We wish to determine the share of Ge replaced by Si that brings the maximum zone-centre vibration frequency of Ge (diamond) to 330 cm⁻¹, to within 10 cm⁻¹. The calculations are made in LAMMPS 22 Jul 2025 with Tersoff. In the present case, a calculation can be run at 0, 25, 50, 75 and 100 % only.

The first run, at 25 %, gives 434 cm⁻¹. The result exceeds the target. With only one point, the right direction is unknown, so a second calculation follows at 75 %. It gives 518 cm⁻¹. Since the last step took us further from the target, we try 0 %, on the opposite side. The result is 330 cm⁻¹. This is within the tolerance of the target, so the search ends here after three runs.